Progress report: searching crystals that contain chlorine for a chosen volume per atom

Using MACE-MPA-0 in MACE, we calculate the volume per atom of 8 crystals that contain chlorine one at a time until we find one at 17.97 Å³, within 0.30 Å³.

Below is the mean atomic mass of each candidate, which is available before any of the new calculations.

\begin{tabular}{lrr}
\hline
candidate & structure & mean atomic mass (u) \\
\hline
La2B4BrClO8 & P1 & 35.3 \\
RbKInCuCl6 & R-3m & 51.6 \\
Na2HCl & R-3m & 20.6 \\
RbCdCl3 & cubic perovskite & 60.8 \\
PbClF & P4/nmm & 87.2 \\
Sc2BiClO4 & P4/mmm & 49.8 \\
LiAgBrCl & P4/mmm & 57.5 \\
NaLiAg8Cl10 & P-1 & 62.4 \\
\hline
\end{tabular}

For crystals that contain chlorine, previous results suggest that the mean atomic mass and the volume per atom tend to rise together: a higher mean atomic mass mostly means a larger volume per atom. The search makes use of this. The first candidate is La2B4BrClO8, and its volume per atom comes out as 14.29 Å³. The target lies higher, so we went to a crystal with a higher mean atomic mass: RbKInCuCl6, at 51.6 u, which gives 26.66 Å³. Since the value is too high, we picked Sc2BiClO4, which has a lower mean atomic mass of 49.8 u. The result is 18.03 Å³. With this value inside the tolerance, the search is complete and this crystal is the answer.